Finding the biaxial strain in its plane at which TiTeS (single layer) has the wanted mean nearest-neighbour distance

We want to find the biaxial strain in its plane at which the mean nearest-neighbour distance of TiTeS (single layer) comes to 2.563 Å, to within 0.001 Å, using PBE+SOC calculations in VASP. The calculations can be done at 0, +1, +2 and +3 % and at no other settings.

The first run, at 0 %, gives 2.541 Å. Our current value was too low. Physics helps here: stretching a crystal usually moves its atoms apart. That fixes the side of the next setting, +2 %, and the run there gave 2.555 Å. A linear estimate from the two most recent runs gives about +3.1 %. The nearest available setting is +3 %, which yields 2.563 Å. That meets the target of 2.563 Å within the tolerance, which ends the search after three runs.